# A search among films with (11-20) faces that contain phosphorus for a given electron affinity

The task is to identify, among 11 films with (11-20) faces that contain phosphorus, one with an electron affinity of 3.547 eV within 0.060 eV. Calculations with PBE in GPAW are carried out for one candidate at a time.

The table below records the mean nearest-neighbour distance of the candidates, taken from earlier calculations.

| candidate | crystal structure | film | mean nearest-neighbour distance (Å) |
|---|---|---|---|
| In3AsP2(11-20) | P3m1 | 8.5 Å | 2.57 |
| InP(11-20) | wurtzite | 6.3 Å | 2.55 |
| CuSi2P3(11-20) | P3m1 | 3.7 Å | 2.19 |
| Rb6AsP(11-20) | P-6m2 | 6.1 Å | 3.46 |
| CaCd2P2(11-20) | P-3m1 | 4.3 Å | 2.64 |
| AlInAsP(11-20) | P3m1 | 4.1 Å | 2.41 |
| In2PN(11-20) | P3m1 | 7.8 Å | 2.23 |
| Pb2PF(11-20) | R-3m | 4.2 Å | 2.46 |
| AlIn2P3(11-20) | P3m1 | 6.2 Å | 2.45 |
| B2SbP(11-20) | P3m1 | 3.5 Å | 1.94 |
| Al3As2P(11-20) | P3m1 | 7.9 Å | 2.41 |

The choice among the candidates draws on earlier results for films with (11-20) faces that contain phosphorus, in which those with a larger mean nearest-neighbour distance mostly have a smaller electron affinity.

1. The search started from CuSi2P3(11-20), for which the calculated electron affinity is 4.504 eV.
2. Because the result is too high, a candidate with a larger mean nearest-neighbour distance followed, namely CaCd2P2(11-20) with 2.64 Å. The calculated value is 3.548 eV.

The calculation for CaCd2P2(11-20) gave 3.548 eV, which meets the target. This completes the search after two runs.